The aim was to find the share of Te replaced by Se at which the lattice parameter b of BiSbTe3 (single layer) reached 7.248 Å, within 0.020 Å. This was determined by calculations with PET-OMat-S in UPET. Only the settings 0, 16.7, 50, 83.3 and 100 % were open to calculation.

The first run, at 0 %, gave 7.633 Å.
At the outermost setting, the first run had returned a value above the target. The search continued on the one remaining side with 50 %, which gave 7.361 Å.
A linear estimate from the last two runs gave about 71 %, and the calculation was therefore made at 83.3 %, the nearest setting, yielding 7.256 Å.
With this value inside the tolerance, the search was complete after three runs.